This search looked for the pressure that brought the mean nearest-neighbour distance of Al3GaO6 (R3) to 1.8292 Å, within 0.0010 Å, using LDA calculations in CP2K. The calculations could be set up only at the following settings: 0, 4, 8 and 12 GPa.

The search began at 0 GPa, which gave 1.8571 Å.
At this point the result was too high. It is known that pressure usually brings the atoms closer together, so the search moved to 8 GPa. This gave 1.8374 Å.
A straight line through the last two runs reached the target at about 11.3 GPa. The nearest available setting was 12 GPa, which gave 1.8285 Å.
That value was close enough to 1.8292 Å, and the search stopped there, having taken three runs.